The question is which of 9 crystals of space group Pmn2_1 that contain selenium reaches a bulk modulus of 42 GPa, give or take 3 GPa. Each candidate gets its own PBEsol calculation in VASP. Earlier calculations give us the volume per atom for each candidate, listed here:

<table>
<tr><th>candidate</th><th>volume per atom (Å³)</th></tr>
<tr><td>Al2SeS</td><td>24.24</td></tr>
<tr><td>MgZnSe2</td><td>24.25</td></tr>
<tr><td>Pb2SeS</td><td>27.11</td></tr>
<tr><td>Hg2SeS</td><td>27.22</td></tr>
<tr><td>Cd2SeS</td><td>26.46</td></tr>
<tr><td>FeTeSe</td><td>18.12</td></tr>
<tr><td>OsSnSe</td><td>19.38</td></tr>
<tr><td>HgCdSe2</td><td>28.66</td></tr>
<tr><td>Mg2TeSe</td><td>29.52</td></tr>
</table>

Here's a helpful pattern: among crystals of space group Pmn2_1 that contain selenium, the volume per atom and the bulk modulus tend to move in opposite directions. A larger volume per atom mostly means a lower bulk modulus.

Starting with Cd2SeS, the result is 57 GPa. The value being too high, the search turns to HgCdSe2, which has a larger volume per atom (28.66 Å³). Its calculated value is 52 GPa. Too high. Next is Mg2TeSe, whose volume per atom is larger at 29.52 Å³, and it gives 41 GPa. This one meets the target of 42 GPa within the tolerance, which makes it the crystal we were after.